## Screening crystals of three elements by effective hole mass

Among 11 crystals of three elements, I looked for one with an effective hole mass of 0.64 mₑ, within 0.07 mₑ, calculating one at a time with PBE in GPAW 26.7.0. For the geometries, I used structures relaxed with PBEsol.

The table below collects the minimum direct gap of the candidates from earlier calculations.

| candidate | structure | minimum direct gap (eV) |
|---|---|---|
| GaInS3 | R32 | 0.7 |
| ScInN2 | I-42d | 2.4 |
| Ga4InP5 | I-4 | 1.6 |
| Al5As4P | Cm | 1.9 |
| HfSi4C5 | I-4 | 2.0 |
| MgZn2Se3 | Imm2 | 1.7 |
| NaNbSe2 | P6_3/mmc | 1.2 |
| LaYO3 | P-3m1 | 4.0 |
| ZrSi4C5 | I-4 | 2.0 |
| HfSi5N8 | Pm | 3.1 |
| Ta3SbO10 | Pmm2 | 2.0 |

The guide here was a trend from earlier results for crystals of three elements, in which a larger minimum direct gap mostly comes with a larger effective hole mass. First up was ScInN2, with a result of 1.66 mₑ. With the result too high, HfSi4C5 came next because of its smaller minimum direct gap (2.0 eV). It gave 1.27 mₑ. The last two results, joined by a straight line, point to a minimum direct gap of about 1.4 eV. Among those left, NaNbSe2 is closest with 1.2 eV. Its result was 0.77 mₑ. Drawing a straight line through the last two points suggests a minimum direct gap of roughly 1.0 eV. The closest remaining candidate is GaInS3, at 0.7 eV, which gave 0.64 mₑ. Since this is within the tolerance, this crystal is the answer, found after four runs.